We look for the biaxial strain in the (100) plane at which the mean nearest-neighbour distance of In3CuAg2Sn2 (Pm) reaches 2.7700 Å, within 0.0010 Å, using PBEsol in VASP 6.6.1. Only the settings -1.5, 0, +1.5 and +3 % are available for runs.

First, at 0 %: 2.7741 Å. This lies above the target. A second run at +1.5 % sets the direction and gives 2.7706 Å. The target of 2.7700 Å is thus met within the tolerance after two runs.